We seek the biaxial strain in the (110) plane at which Cu2Ir (I4/mmm) attains a volume per atom of 12.370 Å³, within 0.008 Å³, using PBEsol calculations in VASP. Calculations are, however, available only at -1.5, -1, -0.5 and 0 %, so the answer must be drawn from these settings alone.

The calculation at 0 % returns 12.425 Å³.

It is known that stretching a crystal usually gives it more volume. As the result obtained so far is too high, the search moves accordingly to -0.5 %, where the value is 12.373 Å³.

The result lies within the tolerance, so no further runs are needed.